Target: a shortest interatomic distance of 3.120 Å (tolerance 0.003 Å) for PbTe (rock salt), to be reached by adjusting the isotropic strain. Method LDA, code unnamed. Only the settings -3, -2.5, -2, -1, 0, +0.5, +1, +1.5, +2 and +3 % are available for runs.

The search begins at −1 %, which gives 3.158 Å. Value too high. The correction follows from the fact that stretching the lattice lengthens the bonds, so −2 % is run next and gives 3.126 Å. Not yet far enough. The search continues to −3 %, where the result is 3.094 Å. The target lies between the results at −3 % and −2 %, so the next run is at −2.5 %. It gives 3.110 Å. No setting meets the tolerance. −2.5 % and −2 % are neighbours and bracket the target of 3.120 Å, but neither result is close enough. The closest is −2 %, with 3.126 Å. Linear interpolation between the two reaches 3.120 Å at about −2.19 %.

The following table gives all runs in the order in which they were carried out.

| strain (%) | shortest distance (Å) |
|---|---|
| −1 | 3.158 |
| −2 | 3.126 |
| −3 | 3.094 |
| −2.5 | 3.110 |